A target lattice parameter a among crystals of the CsCl type

We look among 9 crystals of the CsCl type for one whose lattice parameter a is 4.0713 Å, to within 0.0600 Å. Each candidate is calculated separately with r2SCAN in VASP 6.6.1. The mean atomic mass of every candidate is already known:

```
candidate	mean atomic mass (u)
AgCl	71.7
BAs	42.9
GaN	41.9
VSi	39.5
MnAs	64.9
CuO	39.8
AlN	20.5
CsAs	103.9
LaAg	123.4
```

Earlier results on crystals of the CsCl type link the two properties. Where the mean atomic mass is higher, the lattice parameter a is mostly larger as well, and this guides which candidate to try.

1. First candidate: AlN. Its lattice parameter a comes out at 2.5830 Å.
2. The value falls short. A higher mean atomic mass should help, so CsAs, at 103.9 u. It gives 4.2745 Å.
3. Since that is too high, we pick a crystal with a lower mean atomic mass, namely MnAs at 64.9 u. It gives 3.2144 Å.
4. The result is below the target, so we move to a higher mean atomic mass. AgCl has 71.7 u and gives 3.3943 Å.

So this is where the search stops. Going by the results so far and the rule we used to pick candidates, the crystal we want should have a mean atomic mass between 71.7 u and 103.9 u. None of the untried candidates falls in that range. The closest we got was CsAs's, at 4.2745 Å.